At which strain along [0001] under uniaxial stress does the effective electron mass of YSc3O6 (R3) reach 1.628 mₑ, within 0.004 mₑ? We answer this with PBEsol calculations in Quantum ESPRESSO 7.5. Calculations are available only at 0, +0.8, +1.6 and +2.4 %.

Starting at +0.8 % gives 1.597 mₑ. Too low, but the trend is not yet known. A second run at +1.6 % yields 1.562 mₑ. A straight line through the last two runs reaches the target at about +0.09 %. The nearest available setting, 0 %, gives 1.628 mₑ. This is within tolerance of the target, and no further runs are needed.